Runs with GLLB-SC in GPAW search for the pressure that brings the minimum direct gap of ZnHgS2 (P6_3mc) to 1.31 eV, within 0.01 eV. Structures come from an earlier relaxation with r2SCAN. At 0, 1.5, 3 and 4.5 GPa a run is possible, and at no other setting.

A first calculation at 0 GPa returns 1.24 eV. Run one took an extreme setting and fell short. Settings on one side are all that is left. Trying 3 GPa gives 1.34 eV.

Drawing a straight line through the last two results puts the target at about 2.1 GPa. The run at 1.5 GPa, the nearest setting, gives 1.29 eV. No setting hits the target. 1.5 GPa and 3 GPa are neighbours, and 1.31 eV lies between their results, but neither result is within the tolerance. Closest is 1.5 GPa, with 1.29 eV. A straight line between the two reaches 1.31 eV at about 2.1 GPa.

Below, each run from the text above appears in sequence.

| pressure (GPa) | minimum direct gap (eV) |
|---|---|
| 0 | 1.24 |
| 3 | 1.34 |
| 1.5 | 1.29 |